### Searching crystals that contain nitrogen for a target minimum direct gap

Among 10 crystals that contain nitrogen, you look for a minimum direct gap of 3.35 eV, with a tolerance of 0.10 eV. The calculations run one by one in SIESTA with PW91. The structures come from an earlier relaxation with LDA, not with the method used here.

Here is the known mean atomic mass of each candidate.

| candidate | mean atomic mass (u) |
|---|---|
| AlB5N6 (Cm) | 13.8 |
| HfSi4GeN8 (R3m) | 34.0 |
| ScAl3N4 (P-43m) | 22.7 |
| Y3In5N8 (Cmm2) | 59.6 |
| Ga7InN8 (P3m1) | 44.7 |
| Al3BN4 (P-43m) | 18.5 |
| ZrSi4GeN8 (R3m) | 27.7 |
| Y3Al5N8 (Cmm2) | 32.1 |
| SrHfN2 (R-3m) | 73.5 |
| Si4GePbN8 (R3m) | 36.0 |

For crystals that contain nitrogen, previous calculations show that mean atomic mass and minimum direct gap mostly move in opposite directions. A higher mean atomic mass thus points to a smaller minimum direct gap, and we choose accordingly. First you compute SrHfN2 and get 0.74 eV. The value is too low. Next is Ga7InN8, whose mean atomic mass of 44.7 u is lower, and the result is 1.07 eV. The result lies below the target. You move to a lower mean atomic mass and pick Al3BN4 (18.5 u), which yields 3.41 eV. That matches the target of 3.35 eV, and the search ends after three runs.